The question here is which of 14 crystals of space group P4/mmm has a density of 9.9 g/cm³, within 0.2 g/cm³, with the density calculated for one candidate at a time at the r2SCAN level in the unnamed plane-wave code.

The table below gives the mean atomic mass of each candidate, which is known beforehand.

\begin{tabular}{lr}
\hline
candidate & mean atomic mass (u) \\
\hline
Al2NiRu & 53 \\
CoWSi4 & 59 \\
MnCo2Ni2Pt2Ru & 98 \\
ZrNbMo2N4 & 54 \\
CsRbH2 & 55 \\
LiLaGa6 & 71 \\
TiTaC2 & 63 \\
Sb & 122 \\
Al2Pd9Ge & 90 \\
BaTiSO2 & 50 \\
ZnGa2SiO6 & 33 \\
Al2CuIr & 77 \\
Ba4Zr3HfO12 & 60 \\
TiNb2Al & 65 \\
\hline
\end{tabular}

The choice of candidates was guided by earlier results for crystals of space group P4/mmm, in which a higher mean atomic mass is mostly accompanied by a higher density. The first candidate is MnCo2Ni2Pt2Ru, whose density comes out as 12.7 g/cm³. As the result exceeds the target, the search turns to a crystal with a lower mean atomic mass, namely LiLaGa6 (71 u), and obtains 6.1 g/cm³. The linear estimate points to a mean atomic mass of about 87 u, and among the crystals still available Al2Pd9Ge, at 90 u, lies closest. It gives 10.3 g/cm³. Because the last value is too high, Al2CuIr is chosen next for its lower mean atomic mass of 77 u, yielding 9.8 g/cm³. This value matches the target of 9.9 g/cm³ within the tolerance, so this crystal is the one sought.